For CuPd (CsCl type), the aim is a Fermi velocity of 9.08 ×10⁵ m/s, within 0.03 ×10⁵ m/s. The question is what pressure gets there, and HSE06 calculations in the unnamed code answer it. The search is confined to 0, 4, 8, 12 and 16 GPa, as these are the only settings at which runs can be made.

The search opens at 4 GPa, with a result of 8.94 ×10⁵ m/s. Since the result falls short and one run cannot tell the direction, another run at 8 GPa is made. The result is 8.79 ×10⁵ m/s. Going by a straight line through the last two runs, the target should be near 0.3 GPa. The nearest setting, 0 GPa, produces 9.08 ×10⁵ m/s. That is within the tolerance, so the search ends after three runs.

All the runs mentioned so far appear in the table below, listed in the order in which they were made.

| pressure (GPa) | mean Fermi velocity (×10⁵ m/s) |
|---|---|
| 4 | 8.94 |
| 8 | 8.79 |
| 0 | 9.08 |